It is to be determined at which biaxial strain in the (001) plane the mean nearest-neighbour distance of Cu3AsS4 (Pmn2_1) reaches 2.293 Å, within 0.001 Å. This is answered by calculations with PBE in VASP. Runs are possible at the following settings only: -1.6, -0.8, 0, +0.8 and +1.6 %.

The first run is made at 0 % and gives 2.287 Å. So far the result is too low. It is known that stretching a crystal usually moves its atoms apart. The search is therefore moved to +0.8 %, and 2.294 Å is obtained. This result is accepted as within the tolerance, and the search is concluded.